Which biaxial strain in its plane gives SnS2 (single layer) a minimum direct gap of 2.12 eV, within 0.01 eV? Runs with r2SCAN in VASP settle it. Calculations can be done at 0, +1.5, +3 and +4.5 % and at no other setting.

First run: +3 %, result 2.17 eV.

Too high. One point gives no direction, so the next run is at +1.5 %, with 2.19 eV.

The direction was wrong, so the next run is at +4.5 %, on the other side. It gives 2.12 eV.

This is within the tolerance of the target, so the search ends.

For reference, the runs above are listed here in the order they were done.

| strain (%) | minimum direct gap (eV) |
|---|---|
| 3 | 2.17 |
| 1.5 | 2.19 |
| 4.5 | 2.12 |